### Controlling the film height of Hg3AsSe4I (single layer) with the biaxial strain in its plane

Our aim is a film height of 3.50 Å for Hg3AsSe4I (single layer), within 0.01 Å, by choosing the biaxial strain in its plane. We find the right setting through LDA calculations done with SIESTA. Calculations can be run only at the settings 0, +0.5, +1 and +2 %.

The first run, at 0 %, gives 3.53 Å.

Too high at the first, end-of-range setting. That leaves settings on one side only. The next, +1 %, gives 3.48 Å.

If we draw a straight line through the last two results, it meets the target near +0.60 %. We therefore run at +0.5 %, the closest available setting, and obtain 3.51 Å.

With this, the target of 3.50 Å is met within the tolerance, and we stop.